### Tuning the entropy at 298 K of TiOs (CsCl type) by share of Os replaced by Ru

The entropy at 298 K of TiOs (CsCl type) is to be brought to 27.0 J/(K·mol of atoms), within 0.1 J/(K·mol of atoms), by choosing the share of Os replaced by Ru. The calculations use VASP 6.6.1 with PBEsol. Calculations can be done at 0, 33.3, 66.7 and 100 % and at no other setting.

At 0 %, the first run gives 27.5 J/(K·mol of atoms). A value that is too high at the outermost setting leaves a single direction open. The search therefore continues with 66.7 % and obtains 26.5 J/(K·mol of atoms). A straight line through the two latest results crosses the target near 33 %. The closest available setting is 33.3 %, and it yields 27.0 J/(K·mol of atoms). This agrees with 27.0 J/(K·mol of atoms) to within the tolerance, and the search is complete.